Search over strain along [1-100] under uniaxial stress for a target volume per atom of Si2GeSn (P3m1)

Which strain along [1-100] under uniaxial stress gives Si2GeSn (P3m1) a volume per atom of 23.649 Å³ within 0.010 Å³? Calculations with PET-OMAD-S in UPET answer this. No settings other than -2.25, -1.5, -0.75 and 0 % can be run.

A first calculation at 0 % returns 23.895 Å³. Because stretching a crystal usually gives it more volume, a value that is too high points to −0.75 % as the next setting. That run gives 23.815 Å³. A straight line through the last two results puts the target near −2.31 %. We run the nearest available setting, −2.25 %, and get 23.642 Å³. The tolerance is met, and the search concludes.